We seek the biaxial strain in the (001) plane at which TiNbCN (Cm) has a strain normal to the plane of -0.503 %, within 0.100 %. The calculations use PET-MAD-S 1.6 in UPET. The search is limited to the settings -1.5, -0.75, +0.75 and +1.5 %.

We start at +1.5 %. The result is -1.093 %. The value so far is too low. We know that a crystal that is stretched in a plane usually gets thinner across it. The next setting is therefore +0.75 %. It gives -0.556 %. The result is close enough to -0.503 %. No further run is needed.